From 10 crystals that contain platinum, a crystal with a Debye temperature of 210.67 K, within 9.00 K, is to be found. Candidates are calculated singly with PET-MAD-S 1.6 in UPET.

The table below lists the volume per atom of every candidate, as obtained in earlier calculations.

```
candidate    structure  volume per atom (Å³)
Ba2AuPtAs2       P-6m2                  26.7
PdPtGe            Amm2                  15.3
TiCu4Pt          F-43m                  12.7
SrCaPt10        P6/mmm                  18.4
PtIrSi2         Pmn2_1                  14.6
Cs2Pt3S4          Fmmm                  27.6
Zr3TiPt4Si4         Pm                  16.0
LiAlPtSn         F-43m                  16.1
Rb4TiPtF12       P-3m1                  16.1
Ti3PtS8           R-3m                  19.7
```

In choosing among the candidates, use is made of the observation that, for crystals that contain platinum, a larger volume per atom mostly goes with a lower Debye temperature. A Debye temperature of 369.52 K is obtained for TiCu4Pt, the first candidate. Since the value is too high, Ti3PtS8 is calculated next for its larger volume per atom of 19.7 Å³. The result is 325.50 K. Too high. A larger volume per atom is chosen next, that of Ba2AuPtAs2 (26.7 Å³), which yields 208.30 K. With three runs made in total, this crystal is identified as the one sought.